# Point defects in crystals that contain oxygen: looking for a chosen change in volume per atom

This search covers 10 point defects in crystals that contain oxygen. The goal is a change in volume per atom of 2.57 % within 0.20 %, and we calculate candidates one at a time using PET-OMat-S in UPET 0.3.1. Below is the distance to the site's neighbours of each candidate, as found in earlier calculations.

```
candidate	crystal structure	defect	mean distance to neighbours (Å)
Zr2SiGeO8	P-4m2	Al-doped, cell of 24 atoms	1.745
Al2GaInO6	Cm	Cd-doped, cell of 30 atoms	2.312
Sr2Co2O5	P4/mmm	25% Mn	1.903
TiO2	P6_222	Yb-doped, cell of 27 atoms	2.083
TaNbO5	P2_1/m	Mo-doped, cell of 28 atoms	1.985
Li2NbCo3O8	R-3m	Mg-doped, cell of 28 atoms	2.076
ScTaO4	P2/c	Bi-doped, cell of 24 atoms	2.138
LaNbO4	I4_1/a	12.5% Hf	1.984
SiGe3O8	P2/m	3.12% N	1.888
GeC3O8	C2	12.5% N	1.459
```

Earlier results for point defects in crystals that contain oxygen show that those with a larger distance to the site's neighbours mostly have a larger change in volume per atom, which helps choose where to look next. First up is Al-doped Zr2SiGeO8, with a change in volume per atom of -5.03 %. Too low a value calls for a larger distance to the site's neighbours. The candidate Cd-doped Al2GaInO6, with 2.312 Å, is calculated next and gives 5.29 %. From a straight line through the last two results, the target lies at a distance to the site's neighbours of about 2.163 Å. The best match left is Bi-doped ScTaO4, with 2.138 Å, and it gives 2.45 %. This crystal meets the requirement, which finishes the search after three runs.